# Finding the share of Cd replaced by Zn that gives Cd4TeSe2S (Pmm2) the bulk modulus I want

Which share of Cd replaced by Zn brings the bulk modulus of Cd4TeSe2S (Pmm2) to 59.11 GPa, within 0.50 GPa, can be answered with PET-MAD-S 1.6 calculations in UPET, and that is what was done here. The calculations can only be done at 25, 50, 75 and 100 %, not at values in between.

A first calculation at 25 % comes out at 49.15 GPa.

The first run used the setting at the very end of the range, and its result was too low, so the search continued with the settings on the only side left, beginning with 75 %. It gave 55.50 GPa.

The change was in the right direction, though not enough of it, so the next run continues to 100 %. The result is 59.07 GPa.

That meets the target within the tolerance, so we can stop here.